Finding a crystal with a given density among crystals of space group P4/mmm

The goal is a density of 3.225 g/cm³, within 0.200 g/cm³, among 9 crystals of space group P4/mmm. Each candidate is calculated in turn, using PBE in VASP 6.6.1. For guidance, the known mean atomic mass of every candidate is listed here.

\begin{tabular}{lr}
\hline
candidate & mean atomic mass (u) \\
\hline
La3Si2F & 82.0 \\
Ti4C & 40.7 \\
Zr6BiC2 & 86.7 \\
Bi6O & 181.4 \\
HfPdSe2 & 110.7 \\
Be2Cd2O & 51.8 \\
TaAl2F & 63.5 \\
SrAlO & 43.5 \\
SrVO3 & 37.3 \\
\hline
\end{tabular}

The choice is guided by earlier results for crystals of space group P4/mmm: where the mean atomic mass is higher, the density is mostly higher as well.

First up is Zr6BiC2: 6.798 g/cm³. The value lies above the target. Next is Ti4C, whose mean atomic mass of 40.7 u is lower, and it gives 3.299 g/cm³. With this result, the crystal that was looked for is found after two runs.